**Finding a target lattice parameter c for CaC2 (I4/mmm) by varying the pressure**

Our question is simple to state: what pressure brings the lattice parameter c of CaC2 (I4/mmm) to 6.203 Å, to within 0.007 Å? Calculations with PET-OMAD-S in UPET will tell us. Runs are available at 0, 2, 4, 6 and 8 GPa and at no other settings.

We start at 0 GPa and get 6.339 Å. A value that is too high can be corrected with some basic physics: pressure usually shortens the lattice parameters. So we move to 2 GPa. This gives 6.300 Å. Since the last step helped but fell short, the next run is at 4 GPa, further along. It gives 6.266 Å. The straight line through our last two points crosses the target near 7.7 GPa. Running at 8 GPa, the closest setting, gives 6.203 Å. We are now close enough to the target of 6.203 Å, and the search is complete after four runs.